At which biaxial strain in the (001) plane does the density of ZrO2 (P4_2/nmc) come to 6.09 g/cm³, within 0.02 g/cm³? This is determined by calculations with PBE in SIESTA. The search is confined to -3.6, -2.4, -1.2 and 0 %, since runs are possible at these settings only.

The first run, at 0 %, gives 5.88 g/cm³.
Status: the value is too low. It is known that stretching a crystal usually lowers its density. Setting -2.4 % lies on the side this indicates, and its result is 6.10 g/cm³.
This is within tolerance of the target, and the search ends.
From the runs, the setting for exactly 6.09 g/cm³ is estimated by interpolation at about -2.29 %.